At which strain along [010] under uniaxial stress does Ba2CuO3 (Immm) reach a mean nearest-neighbour distance of 2.1854 Å, within 0.0005 Å? This is answered with PET-OMAD-S calculations in UPET. Only the settings -2.4, -1.2, 0, +1.2 and +2.4 % are available for calculation.

A first calculation at +1.2 % gives 2.1802 Å. The value is too low. The direction is not yet known, so a further run is made at 0 %. It yields 2.1827 Å.

From a straight line through the last two results, the target lies at about -1.3 %. The next run is at -1.2 % and gives 2.1853 Å. This result matches the target of 2.1854 Å within the tolerance. The search ends here, after three runs.